Which of 15 crystals of four elements has a formation energy of -1.1074 eV/atom, to within 0.0900 eV/atom? To answer this, the formation energy is calculated candidate by candidate with LDA, using VASP.

The following table lists the mean nearest-neighbour distance of each candidate, as known from earlier calculations.

```
candidate    structure  mean nearest-neighbour distance (Å)
HfNbCN            P3m1                               2.2085
SiGeSn6O16        Pmmm                               1.9218
NbAlPb2O6         Amm2                               2.0328
NbAlPb2O6         Pmm2                               2.0298
NbPtIrRu          P4mm                               2.6545
Mg4TeSe2S         Amm2                               2.5157
CsRbW4O12        F-43m                               2.0645
Ag2BiSbO6           R3                               2.0744
Ba3NaBiO6         R-3c                               2.2839
Ge2Sb2Se2S3         Cm                               2.5666
ZrHf2TiO8        P-42m                               1.9768
CsBa2PCl2        P-6m2                               3.2145
In2CdSnO6        P-6m2                               2.0621
Ba2SbPTe6        Fm-3m                               2.9054
B3SbAsP           Imm2                               2.0521
```

In earlier results for crystals of four elements, those with a larger mean nearest-neighbour distance have mostly shown a higher formation energy too, and the selection of candidates relies on this. The first candidate is In2CdSnO6, for which the formation energy comes out as -1.6160 eV/atom. This is too low, so the next candidate should have a larger mean nearest-neighbour distance. We choose HfNbCN, whose mean nearest-neighbour distance is 2.2085 Å, and obtain -1.3225 eV/atom. From the last two results on a straight line, the target lies at about 2.3158 Å in mean nearest-neighbour distance. The run on Ba3NaBiO6 (2.2839 Å) gives -2.4116 eV/atom. The calculation for Ba3NaBiO6 does not follow the rule of thumb and leaves the value further from the target. The mean nearest-neighbour distance is therefore not the sole factor, and the search continues. To raise the value toward the target, a crystal with a larger mean nearest-neighbour distance is chosen next: NbPtIrRu, at 2.6545 Å, which gives -0.2019 eV/atom. By a straight line through the last two results, the target lies near a mean nearest-neighbour distance of 2.5026 Å. Mg4TeSe2S comes closest among the rest (2.5157 Å) and gives -1.1752 eV/atom. The crystal therefore matches the target within the tolerance and is the one the search was looking for.